Choice of share of Ga replaced by Al for a target density in Ga2TeSeS (Cc)

The share of Ga replaced by Al at which the density of Ga2TeSeS (Cc) equals 4.0 g/cm³, to within 0.1 g/cm³, is found by calculations in VASP with HSE06. The calculations are restricted to the settings 0, 25, 50, 75 and 100 %.

At 25 %, the first run yields 4.3 g/cm³. This is too high. One run does not show which way to go, so a second run is made at 50 %. It gives 4.0 g/cm³. The deviation from the target 4.0 g/cm³ is within the tolerance. The search ends here.